Search among films that contain hafnium for a specified value of the ionisation energy

Among 12 films that contain hafnium, the one with an ionisation energy of 7.283 eV, within 0.100 eV, is sought. The ionisation energy is calculated for one candidate at a time with PBEsol in VASP 6.6.1. The following table lists the mean nearest-neighbour distance of the candidates as determined in earlier calculations.

```
candidate        crystal structure    film  mean nearest-neighbour distance (Å)
HfSiO4(100)                 P4/nbm  10.1 Å                               1.7451
SrHfO3(100)                 I4/mcm   5.7 Å                               2.0763
Hf2In2O7(010)                 C2/m   9.0 Å                               1.9802
HfTiO4(100)                  I-4m2   3.9 Å                               1.8901
BaSrHfTiO6(100)                I-4   8.5 Å                               2.0512
HfNiSi(110)           half-Heusler   4.0 Å                               2.3497
HfO2(100)                 P4_2/nmc   8.9 Å                               2.0423
HfCdAs2O8(100)               I-4m2   6.9 Å                               1.7915
BaHfS3(11-20)                 P3m1   4.4 Å                               2.4776
BaSrHf2O6(100)               I-42m   8.7 Å                               2.1177
HfGeO4(100)                  I-4m2   5.7 Å                               1.8571
ZrHfSe4(100)                 I-4m2  10.5 Å                               2.5398
```

For films that contain hafnium, a larger mean nearest-neighbour distance has been found in earlier results to go mostly with a lower ionisation energy, and the selection was guided accordingly.

A first calculation is performed for Hf2In2O7(010) and yields an ionisation energy of 7.095 eV. A crystal with a smaller mean nearest-neighbour distance is required because the result lies below the target. HfTiO4(100), with a mean nearest-neighbour distance of 1.8901 Å, is calculated next and gives 7.231 eV. This is within the tolerance of the target, 7.283 eV, and this crystal is therefore identified as the one sought. The search ended after two runs.